**The mean nearest-neighbour distance of CuAuSnBi (P3m1) as the biaxial strain in the (11-20) plane is varied**

This section finds the biaxial strain in the (11-20) plane that gives CuAuSnBi (P3m1) a mean nearest-neighbour distance of 2.744 Å, within 0.001 Å. All runs used SevenNet-l3i5 as implemented in SevenNet 0.13.0. Only -2, -1, 0, +1 and +2 % are available as settings for the runs.

We started at 0 %. This gives 2.736 Å.

The current result is too low. Because stretching a crystal usually moves its atoms apart, the search moved to +2 %, which gave 2.746 Å.

Between 0 % and +2 % the result crosses the target, so the next setting is +1 %. It gives 2.741 Å.

No setting met the tolerance. The target of 2.744 Å lies between the results for +1 % and +2 %, which are neighbouring settings, but neither result is close enough. The closest is +2 %, with 2.746 Å. A straight line between the two results reaches the target at about +1.6 %.